The minimum direct gap of GaN (zinc blende) as a function of shear strain between [110] and [001]

Using MGGAC in VASP, we search for the shear strain between [110] and [001] at which GaN (zinc blende) has a minimum direct gap of 2.34 eV, to within 0.01 eV. The geometries entering these calculations had been relaxed with r2SCAN. Calculations are available only at 0, +1.5, +3 and +4.5 %.

Starting at +1.5 %, we obtain 2.41 eV. A single run leaves the direction open, and the value is above the target. We therefore calculate at 0 % as well and obtain 2.46 eV.

The linear estimate from the last two runs places the target near +3.6 %. We run at +3 %, the closest available setting, and obtain 2.34 eV. The target of 2.34 eV is thus met within the tolerance, and the search stops here.